## Searching crystals of space group Pm-3m for a given longitudinal speed of sound

There are 12 candidates, all crystals of space group Pm-3m. The goal is a longitudinal speed of sound of 2.81 km/s, with a tolerance of 0.20 km/s. Calculations use PBEsol in VASP, one crystal at a time. Each candidate has a volume per atom from earlier calculations. These are listed below.

| candidate | volume per atom (Å³) |
|---|---|
| MgNi3B | 11.2 |
| Zr4C3N | 12.5 |
| Zn3CdO4 | 10.7 |
| LiAg3Cl4 | 19.7 |
| K4H3F | 20.8 |
| Na3LiI4 | 31.3 |
| Li4HCl3 | 14.9 |
| Ag4I3Br | 25.9 |
| La4PTe3 | 31.2 |
| Sc3AlO | 16.4 |
| Ti3InN | 14.3 |
| Ti3CoSi8 | 16.1 |

For crystals of space group Pm-3m, volume per atom and longitudinal speed of sound tend to move in opposite directions. Earlier results show a larger volume per atom mostly paired with a lower longitudinal speed of sound. This steers the choice. The search starts with MgNi3B. The result is 6.12 km/s. Too high. Ag4I3Br, with a larger volume per atom of 25.9 Å³, comes next. It yields 3.04 km/s. That is too high. The next candidate has a larger volume per atom: La4PTe3, at 31.2 Å³. It gives 4.10 km/s. Against expectation, La4PTe3 moved the result away from the target. The volume per atom does not explain everything. Being too high, the result calls for a larger volume per atom. Na3LiI4, with 31.3 Å³, gives 2.85 km/s. This is the crystal sought. The search ends after four runs.